The aim is to find, among 11 crystals that contain silicon, one with a minimum direct gap of 2.32 eV (tolerance 0.20 eV). Candidates are calculated one by one using PBE in SIESTA.

The table below lists the formation energy of each candidate, taken from earlier calculations.

| candidate | formation energy (eV/atom) |
|---|---|
| YScSi2O7 (C2) | -3.18 |
| SiCO4 (P2_1) | -1.77 |
| Si7SnC8 (P3m1) | -0.01 |
| SiGe (Pmna) | 0.02 |
| HfSiO4 (I4_1/amd) | -3.12 |
| SiGe (P3m1) | 0.04 |
| SrSi2PbO6 (P4/mmm) | -2.29 |
| ZrSiO4 (P-4m2) | -2.64 |
| Si3Sn2C5 (Cm) | 0.28 |
| In2Cd3SiO8 (Cm) | -1.48 |
| Cd4SiSnO8 (P2/m) | -1.59 |

Earlier results for crystals that contain silicon show that those with a higher formation energy mostly have a smaller minimum direct gap, and this guided the choice of candidates.

The search begins with Cd4SiSnO8, whose minimum direct gap comes out at 0.60 eV. As the result falls short of the target, the next candidate has a lower formation energy. ZrSiO4 (-2.64 eV/atom) yields 2.22 eV. The result lies within the tolerance, which makes this the crystal being looked for.